Ba2LaTaO6 (R-3): dependence of the mean nearest-neighbour distance on biaxial strain in the (0001) plane

Calculations with PBE in the unnamed plane-wave code were used to find the biaxial strain in the (0001) plane that brings the mean nearest-neighbour distance of Ba2LaTaO6 (R-3) to 2.230 Å within 0.002 Å. Calculations are available only at 0, +1.5, +3 and +4.5 %.

The initial calculation at 0 % yields 2.196 Å.
Because stretching a crystal usually moves its atoms apart and the present value is too low, setting +3 % was taken next. It gave 2.231 Å.
This value lies within the tolerance of the target, and the search stops here.
The setting that would give exactly 2.230 Å, interpolated between the runs, is about +2.91 %.